Among 15 crystals of four elements, we look for one whose longitudinal speed of sound equals 1.700 km/s within 0.200 km/s. SevenNet 0.13.0 calculates the longitudinal speed of sound at the SevenNet-l3i5 level for one candidate at a time.

Each candidate's mean atomic mass is already known and appears below.

| candidate | structure | mean atomic mass (u) |
|---|---|---|
| FeNiMo4B4 | C2/m | 54.16 |
| Ba3ZrHf2O9 | P4/mmm | 66.95 |
| Cs4NbGaBr12 | R-3m | 91.84 |
| MgZnTeSe | Pmm2 | 74.06 |
| Zr2NbCN2 | I4mm | 52.56 |
| Cs4NbAlBr12 | R-3m | 89.47 |
| Zn5TeSe2S2 | Imm2 | 67.66 |
| MnFeNiPt | Pmmm | 91.14 |
| Cd4SiSnO8 | P2/m | 51.74 |
| ZrHfGe2O8 | Cm | 45.25 |
| ZrHfTi2Si8 | Pm | 49.18 |
| LaLuAl2O6 | R3 | 46.38 |
| LaLuNb2O8 | C2 | 52.31 |
| MnFeCo2P2 | Pmn2_1 | 48.43 |
| MgTeH2O5 | C2/c | 25.99 |

Earlier results show a trend within crystals of four elements. A higher mean atomic mass mostly comes with a lower longitudinal speed of sound, which points to the next candidate.

Starting with MnFeNiPt, we obtain 4.390 km/s.

Above target. Next comes Cs4NbGaBr12, with a higher mean atomic mass (91.84 u), and the result is 1.703 km/s.

That result matches the target within the tolerance, and this crystal is the one the search looks for.